## Finding the shear strain between [0001] and [1-100] that gives GaAs (wurtzite) a specified mean nearest-neighbour distance

For GaAs (wurtzite), the shear strain between [0001] and [1-100] is sought at which the mean nearest-neighbour distance equals 2.446 Å within a tolerance of 0.001 Å. The calculations are done with PET-OMAD-S in UPET 0.3.1. Calculations can be carried out only at the following settings: 0, +1.8, +3.6 and +5.4 %.

The first run, at 0 %, gives 2.450 Å.

The first run, at the extreme setting, gave a value that was too high, which leaves only one direction open. The run at +3.6 % comes next and yields 2.443 Å.

Taking the last two runs and assuming a straight line, the target is expected near +2.1 %. The nearest possible setting is +1.8 %, and it gives 2.447 Å.

This is within the tolerance, and the search ends here.

All of the runs discussed above appear in the following table, in chronological order.

```
strain (%)  mean nearest-neighbour distance (Å)
0                                         2.450
3.6                                       2.443
1.8                                       2.447
```